**Crystals of space group Cm that contain phosphorus with a chosen formation energy**

This entry searches 11 crystals of space group Cm that contain phosphorus for one with a formation energy of -0.18 eV/atom, within 0.02 eV/atom. Each candidate is calculated in turn with PBEsol in Quantum ESPRESSO 7.5.

The volume per atom of each candidate comes from earlier calculations and is collected in the following table.

| candidate | volume per atom (Å³) |
|---|---|
| Al5GaP4N2 | 16.566 |
| GaB3P4 | 13.427 |
| In4As2PN | 23.785 |
| Al2GaInSb2P2 | 25.474 |
| Al3Ga3PN5 | 12.265 |
| AlBPN | 11.829 |
| NbAsP | 16.677 |
| Ga4In2As3P3 | 23.033 |
| In5BP6 | 22.466 |
| In3AsP2 | 26.238 |
| Ga2In4Sb3P3 | 27.683 |

Among crystals of space group Cm that contain phosphorus, a larger volume per atom has mostly gone with a higher formation energy in earlier results. That is a useful guide for picking the next candidate.

A first calculation for Ga4In2As3P3 yields a formation energy of -0.28 eV/atom. The value falls short, so the search turns to Al2GaInSb2P2, whose volume per atom is larger at 25.474 Å³. Its result is -0.18 eV/atom. This is the crystal that was being looked for, so the search ends here.